Screening crystals of space group P4/mmm for a crystal with a given elastic constant C44

The question here is which of 13 crystals of space group P4/mmm has an elastic constant C44 of 47.15 GPa, within 3.00 GPa. The elastic constant C44 is calculated with EAM in LAMMPS, one candidate at a time. Earlier calculations provide the volume per atom of each candidate, and we list these values here.

\begin{tabular}{lr}
\hline
candidate & volume per atom (Å³) \\
\hline
FeCo6Pt7 & 12.9 \\
Fe6CoNi & 11.6 \\
Ag3Au & 16.9 \\
Co2Ni9Pt & 11.1 \\
Co9Ni2Pt & 11.3 \\
TiTaW2 & 16.7 \\
Fe3Co4Pt & 11.4 \\
CoNi6Pd & 11.5 \\
Fe4Co5Ni & 11.3 \\
Fe2NiPd & 12.5 \\
Fe5Pd4Pt & 13.2 \\
Au6PdPt & 16.4 \\
FePd6Pt & 14.3 \\
\hline
\end{tabular}

For crystals of space group P4/mmm, a larger volume per atom mostly goes with a lower elastic constant C44, as earlier results show. We use this to choose among the candidates.

For Fe3Co4Pt, the first candidate, the result is 133.86 GPa. This is too high, so we turn to a crystal with a larger volume per atom: Ag3Au, with 16.9 Å³. It gives 47.34 GPa. This is the crystal we wanted, and the search ended after two runs.